# Finding the number of layers that gives WS2 (P6_3/mmc) a chosen ionisation energy

I want to find the number of layers at which WS2 (P6_3/mmc) has an ionisation energy of 5.33 eV, within 0.02 eV. For this I use LDA in Quantum ESPRESSO. Before these calculations, the structures had been relaxed with another method, namely PBE+D3(BJ). Keep in mind that the only settings I am able to compute are 1, 2, 3 and 4 layers.

My first calculation is at 2 layers. It gives 5.51 eV. The value is too high. With only one run I cannot yet tell in which direction to move, so I make a second run at 4 layers, which gives 5.33 eV. The result lies within the tolerance of the target, so I am done after two runs.